To find the strain along [001] under uniaxial stress at which the minimum direct gap of Si3GeO8 (Pmmm) comes to 4.13 eV within 0.01 eV, we ran RPBE calculations in ABINIT. Structure relaxation had been done in advance, with PBEsol. Only the settings -1.5, -1, -0.5 and 0 % were available for the runs.

A first run was made at 0 % and gave 3.98 eV.

After the first run at the end of the range gave too low a value, the only settings left were on one side of it. We ran −1 % next. The result was 4.08 eV.

From a linear estimate through the last two runs, the target lay at about −1.50 %. We ran the nearest available setting, −1.5 %, and got 4.12 eV.

This was within the tolerance, so the search ended after three runs.